Searching crystals of four elements for a crystal with the wanted effective electron mass

Among 13 crystals of four elements, I look for one with an effective electron mass of 0.46 mₑ, within 0.02 mₑ, calculating one candidate at a time with PBE+D3(BJ) in GPAW 26.7.0. The geometries are those relaxed with PBEsol, a separate step with another method. From earlier calculations, the candidates have the following values of band gap.

| candidate | band gap (eV) |
|---|---|
| MgZn2CdS4 (P3m1) | 1.7 |
| Sr6AlInN6 (P-6) | 0.5 |
| Mg6TeSeS4 (P3) | 2.6 |
| K2Na2Cl2O (I4/mmm) | 1.2 |
| Zn6CdHgS8 (P3m1) | 0.9 |
| CdGeH2O4 (Pm) | 1.3 |
| Al2GaIn3N6 (P31m) | 0.8 |
| Zn2Cd2TeSe3 (P3m1) | 0.6 |
| AlGa2In2As5 (P1) | 0.5 |
| Mg2SiGeN4 (P2_1) | 3.5 |
| Zn10TeSe8S (Cm) | 1.0 |
| Al2GaIn2As5 (C2) | 0.8 |
| Zn3As2S2Cl8 (C2/m) | 2.4 |

Among crystals of four elements, a larger band gap mostly goes with a larger effective electron mass, according to earlier results. That guides which candidate I try.

My first calculation is for Sr6AlInN6 and gives 0.19 mₑ. Since the result lies below the target, I pick K2Na2Cl2O, whose band gap is larger at 1.2 eV. It gives 0.45 mₑ. This lies within the tolerance, so the search ends with this crystal after two runs.